Which of these 9 crystals of space group P6_3/mmc has a band gap of 2.6 eV, within 0.1 eV? We find out by running LDA in ABINIT 10.8.3 on one candidate at a time. From earlier calculations we already have the formation energy of each candidate, and we put them in a table.

```
candidate  formation energy (eV/atom)
BaCO3                           -2.48
Ti3Al                           -0.30
LiAgO                           -0.90
NaLiO                           -1.69
CsLiO                           -1.49
BN                              -1.55
VC                              -0.39
WS2                             -1.04
RbLiO                           -1.54
```

Earlier results for crystals of space group P6_3/mmc show that those with a higher formation energy mostly have a smaller band gap. We use that to pick which candidate to try.

We try NaLiO first and find 3.4 eV. That lands too high. We choose CsLiO, which has a higher formation energy of -1.49 eV/atom, and get 1.7 eV. Fitting a straight line to the last two results, we land at a formation energy of roughly -1.60 eV/atom. Among those left, BN is closest with -1.55 eV/atom, and it gives 3.4 eV. The result is above the target, so we go for a higher formation energy. With RbLiO, at -1.54 eV/atom, we get 2.6 eV. This crystal fits 2.6 eV, and the search ends here after four runs.